### Tuning the density of TaS2 (CdI2 type) by share of Ta replaced by Nb

At what share of Ta replaced by Nb would the density of TaS2 (CdI2 type) reach 6.404 g/cm³, within 0.100 g/cm³? Calculations with r2SCAN+D3(BJ) in the unnamed plane-wave code were used to find out. Only a fixed set of settings was available for the simulations: 0, 25, 50, 75 and 100 %.

The first run, at 50 %, gave 5.738 g/cm³. The first value was too low. Without knowing which way to move, we ran a second calculation at 75 %, which gave 5.117 g/cm³. According to a linear estimate from the last two points, the target lay at about 23 %. The run at 25 %, the nearest setting, gave 6.362 g/cm³. This matched 6.404 g/cm³ closely enough, and the search was complete.

For reference, the runs appear below in the sequence in which they were performed.

\begin{tabular}{lr}
\hline
share replaced (\%) & density (g/cm³) \\
\hline
50 & 5.738 \\
75 & 5.117 \\
25 & 6.362 \\
\hline
\end{tabular}